Using r2SCAN in the unnamed code, I calculate the formation energy of 12 crystals that contain selenium one at a time until one reaches -0.2347 eV/atom within 0.0400 eV/atom.

Below, each candidate is listed with its mean atomic mass, which I already have.

| candidate | mean atomic mass (u) |
|---|---|
| Mg3Hg3SeS5 (P3m1) | 76 |
| MgTiSe3 (R-3) | 62 |
| Zn5Hg2Te6Se (Imm2) | 112 |
| Hg5TeSeS3 (R3m) | 131 |
| Zr6TeSe5 (P-62m) | 89 |
| NbSe (NiAs type) | 86 |
| CdSnPb2Se4 (R3m) | 120 |
| ZnCu2SnSe3S (Cm) | 73 |
| NaSbSe2 (Pmmn) | 76 |
| Mg4TeSe3 (Pm-3m) | 58 |
| WMoSe6 (P4/n) | 94 |
| GaCuTeSe (I2_12_12_1) | 85 |

Among crystals that contain selenium, a higher mean atomic mass has mostly gone with a higher formation energy in earlier results, and this guides my choice.

1. I start with NaSbSe2, which gives -0.7179 eV/atom.
2. Since this falls short, the next candidate should have a higher mean atomic mass. I choose WMoSe6, at 94 u, and get -0.2081 eV/atom.

This crystal meets the target, and I end the search.